## A search over the strain along [0001] under uniaxial stress for a target volume per atom of AlFeBi2O6 (R3)

The aim is to find the strain along [0001] under uniaxial stress at which the volume per atom of AlFeBi2O6 (R3) equals 12.214 Å³ to within 0.007 Å³. I use MACE-MPA-0 calculations carried out with MACE 0.3.16. The settings available to me were -1.5, -1, -0.5 and 0 %, and I have no results in between.

The initial run at 0 % gives a value of 12.355 Å³.

At this point my result was too high. It is known that stretching a crystal usually gives it more volume, so the next setting I chose was −1 %, and it yielded 12.261 Å³.

A linear estimate from the last two points gives about −1.50 %. I therefore run at −1.5 %, the nearest available setting, and get 12.215 Å³.

This is close enough to 12.214 Å³ to meet the tolerance, and I stopped there.